Which of 13 crystals that contain magnesium has a bulk modulus of 66.8 GPa, to within 5.0 GPa? The bulk modulus is calculated with MACE-MPA-0 in MACE, one candidate at a time.

Values of mean nearest-neighbour distance for the candidates come from earlier calculations and are given below.

| candidate | structure | mean nearest-neighbour distance (Å) |
|---|---|---|
| CaMg3CdO5 | Imm2 | 2.18 |
| Mg2ZnBeTe4 | R3m | 2.64 |
| MgTiSe3 | Cm | 2.54 |
| MgMnCdO3 | P3m1 | 2.07 |
| Ca2MgTe3 | Cc | 2.91 |
| LiMgAuSn | F-43m | 2.90 |
| CaMgMn3O8 | Cm | 1.95 |
| MgHfFe2Re2 | Pm | 2.64 |
| Mg2Al3InO8 | Cm | 1.93 |
| Mg2ZnCdS4 | Pm | 2.43 |
| RbMgHBr2 | Pmmm | 2.59 |
| MgAlInO4 | Imma | 2.00 |
| MgCu4O5 | R3m | 1.96 |

Earlier results suggest a rule for crystals that contain magnesium. Those with a larger mean nearest-neighbour distance mostly show a lower bulk modulus, and the next candidate is picked accordingly.

MgTiSe3 is calculated first and gives 30.2 GPa.

The result falls short. Choosing a smaller mean nearest-neighbour distance leads to Mg2ZnCdS4 (2.43 Å), which gives 56.5 GPa.

Since the value is too low, CaMg3CdO5 is chosen for its smaller mean nearest-neighbour distance of 2.18 Å. Its result is 130.0 GPa.

The search has come to an end with no match for 66.8 GPa. Judging by the results and the rule behind the search, the mean nearest-neighbour distance ought to be between 2.18 Å and 2.43 Å. None of the untried candidates sits in that band. Of those tried, Mg2ZnCdS4 was nearest, with 56.5 GPa.